### Finding the shear strain between [110] and [001] that gives SiC (zinc blende) a target band gap

At which shear strain between [110] and [001] does the band gap of SiC (zinc blende) reach 1.065 eV, within 0.010 eV? Calculations with PBEsol+D3 in GPAW answer this. Each run must use one of the following settings: 0, +1.5, +3 and +4.5 %.

At +1.5 %, the first calculation gives 1.153 eV.

The value is too high. With only one run the direction is unknown, so the next run probes +4.5 % and gives 0.951 eV.

A straight line through the last two runs reaches the target at about +2.8 %. The nearest available setting, +3 %, gives 1.058 eV.

That is close enough to 1.065 eV, and no further runs are made.